Here is the question. At which biaxial strain in the (100) plane does the density of SnSe (Pnma) reach 6.230 g/cm³, within 0.020 g/cm³? We answer it with rev-vdW-DF2 calculations in VASP. Nothing between the listed points is computed. The available settings are -2.4, -1.2, 0, +1.2 and +2.4 %.

Start with +1.2 %. The value comes out at 5.890 g/cm³. The value came out too low. What we know is that stretching a crystal usually lowers its density. So 0 % is the sensible next step. It gives 5.994 g/cm³.

From a straight line through the last two runs, the target sits at roughly −2.7 %. Running at −2.4 %, the closest option, gives 6.228 g/cm³. This meets the target 6.230 g/cm³ within the tolerance. No more runs are needed.